Selecting from crystals of space group Pmm2 by shear modulus

We seek, among 14 crystals of space group Pmm2, a crystal with a shear modulus of 222.95 GPa. A deviation of 8.00 GPa is accepted. Each candidate is calculated separately with PET-OMat-S, using UPET. Earlier calculations give the volume per atom for every candidate. The following table lists them.

| candidate | volume per atom (Å³) |
|---|---|
| Mg2Cd2Te3Se | 33.5 |
| ZrNbW2N4 | 10.8 |
| Co4Ni5Cu3 | 11.1 |
| MnCo2Ni | 11.0 |
| Hf2PdPtSiGe | 19.1 |
| Al2Cu3Ag3 | 14.9 |
| VCrN2 | 8.3 |
| ZrHf2MoO8 | 11.0 |
| Cu4AuPd3 | 14.0 |
| TaNbV2N4 | 9.9 |
| IrMoSiGe | 14.3 |
| MnCoNiPt | 12.7 |
| Cu3Ag3GeSn | 16.3 |
| Ti2NbAl5 | 16.1 |

Earlier results for crystals of space group Pmm2 show a pattern. Those with a larger volume per atom mostly have a lower shear modulus. This guides the choice of candidates.

A first calculation, for Hf2PdPtSiGe, gives a shear modulus of 62.41 GPa. The value is too low. A smaller volume per atom is called for, so VCrN2 comes next (8.3 Å³). The result is 246.27 GPa. Drawing a straight line through the last two points, we expect the target at a volume per atom of roughly 9.7 Å³. We take TaNbV2N4 (9.9 Å³), the nearest remaining. The result is 223.71 GPa. This is the crystal we were looking for.